For Al4TeSe2S (P3m1), a strain normal to the plane of 0.48 % is wanted, with a tolerance of 0.10 %. The biaxial strain in the (0001) plane is changed from run to run, and the strain normal to the plane is calculated each time with LDA in CP2K. For this question, the settings at which runs can be carried out are -1.5, -0.75, +0.75 and +1.5 %, and no others.

A value of -0.50 % is found in the first run, which is made at +0.75 %. So far the result is too low. It is known that a crystal that is stretched in a plane usually gets thinner across it. Accordingly, -1.5 % is tried next, and 0.95 % is obtained. If a straight line is drawn through the last two results, the target is reached at about -0.77 %. The run is made at the nearest available setting, -0.75 %, and gives 0.48 %. The difference from the target, 0.48 %, is now within the tolerance, so the search can be ended.